Tuning the in-plane stress of HfGeSn2O8 (Pmmm) by biaxial strain in the (100) plane

This section searches for the biaxial strain in the (100) plane that brings the in-plane stress of HfGeSn2O8 (Pmmm) to 5.04 GPa, within 0.50 GPa. All runs use PBEsol in ABINIT 10.8.3. Only the settings -1.6, -0.8, +0.8 and +1.6 % are open to us for calculations.

The first run, at +0.8 %, gives 2.53 GPa. So far the result is too low. We know that more stretching needs more tensile stress. This points to +1.6 %, which yields 4.90 GPa. This lies within the tolerance of the target, so the search ends after two runs.